Find one of 12 crystals of space group F-43m whose electronic permittivity is 2.734, within 0.100. You compute the candidates one after another using PBEsol in VASP 6.6.1.

Earlier calculations give the minimum direct gap for every candidate. We collect these values in the following table.

| candidate | minimum direct gap (eV) |
|---|---|
| CaLaTiAlO6 | 2.87 |
| ZrSi4GeN8 | 3.14 |
| Si7PbC8 | 1.50 |
| Si7SnC8 | 1.35 |
| BaMgFeH6 | 1.37 |
| Si5SnN8 | 3.39 |
| Si7GeC8 | 1.33 |
| CaHfSnPbO6 | 3.31 |
| CsRbAgSbCl6 | 2.26 |
| Si4GePbN8 | 1.95 |
| HfTiO4 | 4.06 |
| ZrSi5N8 | 3.42 |

Earlier results for crystals of space group F-43m show that a larger minimum direct gap mostly goes with a lower electronic permittivity. We use this to choose the next candidate.

The first candidate is Si7GeC8, and its electronic permittivity comes out as 7.213.

The value is too high. Next is ZrSi5N8, whose minimum direct gap of 3.42 eV is larger, and the result is 6.422.

To bring the value down, you take HfTiO4, with a larger minimum direct gap (4.06 eV), and obtain 2.711.

That matches the target of 2.734, and the search ends after three runs.